Which of 13 crystals that contain silicon has a shear modulus of 77.3 GPa, within 5.0 GPa? The shear modulus is calculated with PET-MAD-S 1.6 in UPET, one candidate at a time.

For each candidate, the volume per atom is already known from previous calculations:

| candidate | volume per atom (Å³) |
|---|---|
| Si3PbC4 (Amm2) | 12.2 |
| Si7GeSn4 (Cm) | 24.9 |
| Si7SnC8 (R3m) | 11.1 |
| TiVSi2Ge2 (F222) | 14.1 |
| WSiGe4O8 (P2/m) | 13.2 |
| Ti2Ta2Si3Ge (Pm) | 15.7 |
| Ta2NbSi6 (C2/m) | 14.4 |
| HfSiGe2O8 (Immm) | 9.8 |
| Si7SnC8 (P3m1) | 11.1 |
| HfNbSi (P3m1) | 19.0 |
| Si5Ge4PbC2 (Cm) | 18.7 |
| HfTaSi4 (P2_1/m) | 15.3 |
| Si2Ge2SnC (Cm) | 18.7 |

Among crystals that contain silicon, previous calculations indicate that a larger volume per atom usually goes with a lower shear modulus. This trend informs which candidate to examine next.

The first calculation, for HfTaSi4, yields 91.3 GPa.

Too high, then. Moving to a larger volume per atom leads to Ti2Ta2Si3Ge (15.7 Å³), for which the calculation returns 74.9 GPa.

The result identifies this crystal as the one sought, which concludes the search.